# Pressure required for a target density in ZnSn3O4 (P4mm)

This search determines the pressure that gives ZnSn3O4 (P4mm) a density of 6.7 g/cm³ within 0.1 g/cm³. Each run is a PBE+D3(BJ)+U calculation in VASP. The available settings are limited to 0, 1.5, 3 and 6 GPa.

Starting at 0 GPa, the result is 5.9 g/cm³.

The next run uses 3 GPa and gives 6.4 g/cm³. It was chosen because the value so far is too low and pressure raises the density.

From a straight line through the two latest points, the target lies at about 4.8 GPa. At 6 GPa, the nearest setting, the result is 6.7 g/cm³.

This is within the tolerance, and the search ends here.

All runs are summarised below in order of execution.

```
pressure (GPa)	density (g/cm³)
0	5.9
3	6.4
6	6.7
```